# Screening sheets that contain iodine for a chosen value of the band gap

Using PBEsol in GPAW, we calculate the band gap of 11 sheets that contain iodine one at a time until one comes to 0.932 eV, within 0.100 eV.

The mean nearest-neighbour distance of each candidate is known from earlier calculations and is listed below.

| candidate | mean nearest-neighbour distance (Å) |
|---|---|
| Ge4I5Br3 | 2.86 |
| RhIrAs2I2 | 2.54 |
| Sn2Pb2P2IBr | 2.71 |
| La2C2IBr | 2.31 |
| Mg2IBr3 | 2.65 |
| Cd2Sn2P2IBr | 2.72 |
| CdGeI4 | 2.98 |
| CrGaS2I2 | 2.51 |
| SrIBr | 3.12 |
| IrAsI | 2.55 |
| Sr2FeI2O2 | 2.55 |

The choice is guided by what earlier results show for sheets that contain iodine, namely that a larger mean nearest-neighbour distance mostly comes with a larger band gap.

For the first candidate, Sr2FeI2O2, the calculation gives 0.000 eV. The result lies below the target. We therefore move to Sn2Pb2P2IBr, with a larger mean nearest-neighbour distance of 2.71 Å, and obtain 0.769 eV. Fitting a straight line to the last two results gives a mean nearest-neighbour distance of about 2.74 Å for the target. The best match left is Cd2Sn2P2IBr, with 2.72 Å, and it gives 0.931 eV. Since the result lies within the tolerance, this is the crystal sought and no further candidates need checking.